# Screening of crystals of space group P3m1 that contain sulfur for a given formation energy

Calculations with r2SCAN in GPAW are used to find which of 12 crystals of space group P3m1 that contain sulfur has a formation energy of −1.49 eV/atom to within 0.05 eV/atom, treating one candidate at a time.

The mean atomic mass is already known for each candidate and is listed in the following table.

```json
[
  {"candidate": "Cd5Hg3SeS7", "mean atomic mass (u)": 91.70},
  {"candidate": "HgSnS2", "mean atomic mass (u)": 95.86},
  {"candidate": "NaCu4Se3S", "mean atomic mass (u)": 60.68},
  {"candidate": "Mg4Te2SeS", "mean atomic mass (u)": 57.93},
  {"candidate": "HgPbS2", "mean atomic mass (u)": 117.98},
  {"candidate": "Cd3HgTe2S2", "mean atomic mass (u)": 107.14},
  {"candidate": "ZnPbS2", "mean atomic mass (u)": 84.17},
  {"candidate": "MgZnSeS", "mean atomic mass (u)": 50.18},
  {"candidate": "CdPbS2", "mean atomic mass (u)": 95.93},
  {"candidate": "Mg8TeSe3S4", "mean atomic mass (u)": 42.95},
  {"candidate": "Mg3HgS4", "mean atomic mass (u)": 50.22},
  {"candidate": "Mg3ZnS4", "mean atomic mass (u)": 33.32}
]
```

The choice of the next candidate is guided by earlier results for crystals of space group P3m1 that contain sulfur, in which a higher mean atomic mass is mostly accompanied by a higher formation energy.

For NaCu4Se3S, the first candidate, the result is −0.39 eV/atom. To bring the result down, a candidate with a lower mean atomic mass is needed. The next calculation is for Mg3ZnS4, with a mean atomic mass of 33.32 u, and gives −1.49 eV/atom. With this result inside the tolerance, the search identifies this crystal as the one sought.